The question was at which biaxial strain in the (010) plane the volume per atom of Si2GeN4 (P2_1/m) reached 11.10 Å³, within 0.02 Å³. It was answered with PET-OMat-S calculations in UPET. Runs were available for -1, -0.5, 0, +0.5 and +1 %, and only for these.

The run at 0 % came first and yielded 11.28 Å³.

The result up to this point was too high, and stretching a crystal usually gives it more volume. The search accordingly moved to -0.5 %, where the value was 11.20 Å³.

Taking a straight line through the previous two runs, the target lay at about -1.12 %. -1 % was the nearest setting available and gave 11.11 Å³.

The result lay within the tolerance of the target, so no further runs were made.